# The formation energy of Ba3Si6N2O12 (P-3) as a function of share of Ba replaced by Sr: locating the target

For Ba3Si6N2O12 (P-3), we are looking for the share of Ba replaced by Sr that gives a formation energy of −2.8916 eV/atom within 0.0010 eV/atom. Each run is a MACE-MPA-0+D3(BJ) calculation in MACE. We can carry out the calculations at 0, 33.3, 66.7 and 100 %, and at no other settings.

First up is the run at 66.7 %, which gives −2.8970 eV/atom. This falls short of the target, and a single run gives no direction, so we added a run at 33.3 %. The result is −2.9052 eV/atom.

Following a straight line through the last two runs, the target should be near 89 %. At 100 %, the nearest setting available, we get −2.8910 eV/atom. The target is reached at 100 %, with a result of −2.8910 eV/atom. In all, the search needed three runs.